Among 12 crystals that contain nickel, we want one whose density comes to 6.741 g/cm³, within 0.400 g/cm³. The calculations use SevenNet-0 in SevenNet, one candidate at a time.

We already have the mean atomic mass for all candidates, as listed here:

\begin{tabular}{lr}
\hline
candidate & mean atomic mass (u) \\
\hline
NiPt3Si4 (P2\_1/m) & 95 \\
CrNi3 (I4/mmm) & 57 \\
NiCuPt2 (P-6m2) & 128 \\
FeNiPtIr (P2/m) & 125 \\
CoNiCu4Ag2 (P4/nmm) & 73 \\
In4CoNi5AgPd (Pmm2) & 85 \\
Ni4Si3Ge (Pm) & 49 \\
Fe2CoNi (P4/mmm) & 57 \\
MnFeNi (P3m1) & 56 \\
Ni3Pd2Pt2IrSi4 (Pm) & 90 \\
Ni3IrSi8 (Cmmm) & 49 \\
FeNi (Fd-3m) & 57 \\
\hline
\end{tabular}

To choose well, we use what earlier results show for crystals that contain nickel, namely that a higher mean atomic mass mostly comes with a higher density. First we calculate Ni3Pd2Pt2IrSi4 and get a density of 11.224 g/cm³. Too high. So we look for a lower mean atomic mass and choose Ni4Si3Ge, at 49 u. Its result is 6.474 g/cm³. This crystal matches the target of 6.741 g/cm³, so we are done after two runs.